Identifying a crystal with a set band gap among crystals that contain nitrogen

We seek, among 14 crystals that contain nitrogen, a crystal whose band gap equals 0.515 eV to within 0.100 eV. Each candidate is computed in turn with SCAN in GPAW 26.7.0. The structures used here come from relaxations with r2SCAN. Known values of mean atomic mass for all candidates are given in the following table.

```json
[
  {"candidate": "Ge4P5N3 (R3)", "mean atomic mass (u)": 40.62},
  {"candidate": "ZnGaNO (Pmc2_1)", "mean atomic mass (u)": 41.28},
  {"candidate": "GaAlN2 (P3m1)", "mean atomic mass (u)": 31.18},
  {"candidate": "GaBPN (Pmn2_1)", "mean atomic mass (u)": 31.38},
  {"candidate": "ZrHfTiRuN4 (P2/m)", "mean atomic mass (u)": 59.33},
  {"candidate": "AlGaB4N6 (Pm)", "mean atomic mass (u)": 18.67},
  {"candidate": "MgTiN2 (P3m1)", "mean atomic mass (u)": 25.05},
  {"candidate": "CsZn4AsN2 (P4/mmm)", "mean atomic mass (u)": 62.17},
  {"candidate": "NbN (I4_1md)", "mean atomic mass (u)": 53.46},
  {"candidate": "AlIn2BN4 (Pm)", "mean atomic mass (u)": 40.43},
  {"candidate": "MgZrN2 (P3m1)", "mean atomic mass (u)": 35.89},
  {"candidate": "InN (rock salt)", "mean atomic mass (u)": 64.41},
  {"candidate": "AgSnN (P6_3mc)", "mean atomic mass (u)": 80.20},
  {"candidate": "ZrNb5N6 (R32)", "mean atomic mass (u)": 53.32}
]
```

Earlier results for crystals that contain nitrogen indicate that those with a higher mean atomic mass mostly have a smaller band gap, which is used to guide the search. For AlIn2BN4, the first candidate, the calculated band gap is 0.995 eV. A higher mean atomic mass is needed, and ZnGaNO (41.28 u) is calculated next, returning 1.631 eV. With ZnGaNO, the rule of thumb based on mean atomic mass fails, and the result moves away from the target. The search continues. Next is NbN, whose mean atomic mass of 53.46 u is higher. Its result is 0.504 eV. With this, the crystal sought is found after three runs.